We search 12 crystals that contain gallium for a minimum direct gap of 1.008 eV, allowing 0.100 eV. The candidates are calculated one after another with LDA, using Quantum ESPRESSO. All crystal structures had first been relaxed with r2SCAN, and the calculations start from these.

The following table gives the known mean atomic mass for each candidate.

```
candidate	mean atomic mass (u)
MgScGaO4 (R3m)	29.0
AlGaCu2S4 (I-4)	44.0
AlGaAg2Te4 (I-4)	102.9
YSc2GaN4 (Cmmm)	38.1
MgAl2Ga2CdO8 (Imm2)	32.7
GaAlAs2 (I-42d)	61.6
Ga3In2N5 (R3m)	50.9
YAlGa2N4 (I-4)	38.9
Al3Ga2AsP4 (R3m)	41.9
Sc3AlGaN5 (Cm)	30.2
GaB2N3 (P3m1)	22.2
GaAlAs2 (R3m)	61.6
```

Among crystals that contain gallium, a higher mean atomic mass mostly goes with a smaller minimum direct gap, according to earlier results. We use this to choose the next candidate.

First, YAlGa2N4 is calculated. The result is 2.464 eV.

This is too high, so the next candidate should have a higher mean atomic mass: GaAlAs2 (I-42d), with 61.6 u. It gives 1.023 eV.

This is the crystal we were looking for, so the search ends here.